## Dependence of the density of YScGaN3 (Cm) on biaxial strain in the (001) plane

For YScGaN3 (Cm), the biaxial strain in the (001) plane is varied until the density is within 0.010 g/cm³ of 5.824 g/cm³. All runs use PBEsol in VASP 6.6.1. Runs exist for -3, -2, -1 and 0 % only. Other settings are not covered.

The first run, at 0 %, gives 5.741 g/cm³.

−2 % is chosen next. The value so far is too low, and stretching a crystal usually lowers its density. The run with −2 % gives 5.908 g/cm³.

A straight line through the last two runs reaches the target at about −1.0 %. The nearest available setting is −1 %, which gives 5.824 g/cm³.

That lies within the tolerance, so no further runs are made.